## Which of the crystals that contain scandium reaches the wanted density

The goal is to find, among 12 crystals that contain scandium, one with a density of 5.860 g/cm³ ± 0.090 g/cm³. Each candidate is calculated with PET-OMAD-S in UPET.

Known values of the mean atomic mass for the candidates:

```json
[
  {"candidate": "Sc4Al2InN7", "structure": "Cm", "mean atomic mass (u)": 32},
  {"candidate": "ScInSe3", "structure": "I-4m2", "mean atomic mass (u)": 79},
  {"candidate": "Sc3Al3Ga2P8", "structure": "Cmm2", "mean atomic mass (u)": 38},
  {"candidate": "YSc2InN4", "structure": "Cccm", "mean atomic mass (u)": 44},
  {"candidate": "YSc2In3N6", "structure": "P3m1", "mean atomic mass (u)": 51},
  {"candidate": "ScAuGe", "structure": "P6_3mc", "mean atomic mass (u)": 105},
  {"candidate": "Sc4InN5", "structure": "I4/m", "mean atomic mass (u)": 36},
  {"candidate": "ScZn3", "structure": "P6_3/mmc", "mean atomic mass (u)": 60},
  {"candidate": "Y2Sc4AlN7", "structure": "C2/m", "mean atomic mass (u)": 34},
  {"candidate": "Sc4GaN5", "structure": "R-3m", "mean atomic mass (u)": 32},
  {"candidate": "ScNbSi4", "structure": "F222", "mean atomic mass (u)": 42},
  {"candidate": "YSc5N6", "structure": "C2/m", "mean atomic mass (u)": 33}
]
```

In earlier results for crystals that contain scandium, the density is mostly higher where the mean atomic mass is higher. The search relies on this within these crystals.

Starting with ScNbSi4, we obtain a density of 4.593 g/cm³. The result is below the target. We move to a higher mean atomic mass and try ScZn3 (60 u), which gives 6.379 g/cm³. A straight line through the last two results puts the target at a mean atomic mass of about 55 u. Of the remaining candidates, YSc2In3N6 comes nearest (51 u) and gives 6.797 g/cm³. Contrary to the rule of thumb, YSc2In3N6 moved the result away from the target. The mean atomic mass alone does not decide. Since the value is too high, we choose YSc2InN4, whose mean atomic mass is lower at 44 u. The result is 5.901 g/cm³. The search therefore ends here, with this crystal as the one sought.